Task: among 11 films that contain oxygen, find one with an ionisation energy of 6.979 eV to within 0.100 eV. Candidates are calculated one after another with r2SCAN in VASP 6.6.1. For a start, here is the mean nearest-neighbour distance of each candidate from earlier calculations.

| candidate | crystal structure | film | mean nearest-neighbour distance (Å) |
|---|---|---|---|
| BSbO4(100) | I-4 | 9.6 Å | 1.524 |
| LiGaO2(100) | Pna2_1 | 8.1 Å | 1.807 |
| TaNO(110) | P2_1/c | 10.5 Å | 1.988 |
| ZnCdO2(11-20) | R3m | 5.1 Å | 1.951 |
| BaCuO2(001) | Cmcm | 4.0 Å | 2.016 |
| CO2(100) | P4_12_12 | 4.0 Å | 1.243 |
| KClO3(11-20) | R3m | 11.4 Å | 1.750 |
| HfTiO4(001) | C2/m | 19.4 Å | 1.900 |
| LaCO(010) | C2/m | 4.0 Å | 1.902 |
| Cs2O(11-20) | R-3m | 4.1 Å | 2.652 |
| NbVO4(100) | P-42_1m | 4.7 Å | 1.863 |

The choice is guided by earlier results for films that contain oxygen, where a larger mean nearest-neighbour distance mostly came with a lower ionisation energy.

Starting with TaNO(110): 5.531 eV. Too low, so we chose KClO3(11-20), with a smaller mean nearest-neighbour distance of 1.750 Å. It gives 6.780 eV. That falls short. Trying a smaller mean nearest-neighbour distance with BSbO4(100) (1.524 Å) gives 6.917 eV. This is the crystal we were looking for, found after three runs.